I searched for the strain along [1-100] under uniaxial stress at which the minimum direct gap of W2TeSe3 (P3m1) is 1.15 eV, give or take 0.01 eV, using rev-vdW-DF2 in VASP 6.6.1. Only -1.2, 0, +1.2 and +2.4 % are available as settings for these runs.

First I tried 0 % and got 1.13 eV. The value was below the target, so I added a run at +1.2 % to see the direction. That gave 1.06 eV. Since the last step went the wrong way, I switched to -1.2 % on the other side and got 1.19 eV. Neither of the adjacent settings -1.2 % and 0 % gets within the tolerance, although 1.15 eV lies between what they give. The best of them is 0 %, with 1.13 eV. By linear interpolation the target would be reached at about -0.4 %, which is not one of the available settings.